A search of crystals that contain indium for a prescribed bulk modulus

Among 11 crystals that contain indium, one is sought whose bulk modulus equals 179.82 GPa to within 5.00 GPa. Candidates are calculated in turn with PET-MAD-S 1.6, using UPET.

Previous calculations have established the mean nearest-neighbour distance of all candidates. The values are collected in the table that follows.

| candidate | mean nearest-neighbour distance (Å) |
|---|---|
| Ti4AlInN2 (P-3m1) | 2.290 |
| VInPb2O6 (P4/mmm) | 2.101 |
| In3SbAs2 (P2/m) | 2.867 |
| Ga2InN3 (I-4m2) | 1.992 |
| InCu2Pd2SnBi2 (P3m1) | 2.674 |
| In8SbAs4PN2 (P1) | 2.406 |
| Al5InSb6 (Pmm2) | 2.683 |
| Al2GaInSbAsP2 (Pm) | 2.458 |
| Al3GaInN5 (R3m) | 1.920 |
| AlIn3Sb2P2 (Cm) | 2.541 |
| Sc2InF9 (Cmmm) | 2.019 |

Among crystals that contain indium, a larger mean nearest-neighbour distance has generally gone together with a lower bulk modulus in earlier results, and the search makes use of this.

Ga2InN3 is calculated first and gives 170.30 GPa.

A smaller mean nearest-neighbour distance is called for, as the last value was too low. For Al3GaInN5, with a mean nearest-neighbour distance of 1.920 Å, the calculation gives 182.14 GPa.

This value agrees with the target of 179.82 GPa within the tolerance, so this crystal is the one sought.